The aim is the biaxial strain in the (0001) plane at which ZrTa8AlC6 (P-6m2) has an in-plane stress of -9.439 GPa, to within 0.800 GPa. Calculations use PBEsol in VASP. Runs are restricted to -1.6, -0.8, +0.8 and +1.6 %, and the search is confined to these settings.

The first run, at -0.8 %, gives -4.343 GPa.

It is known that more stretching needs more tensile stress. Because the current value is too high, the next run used -1.6 % and obtained -8.957 GPa.

Since the result is within the tolerance, the search ends.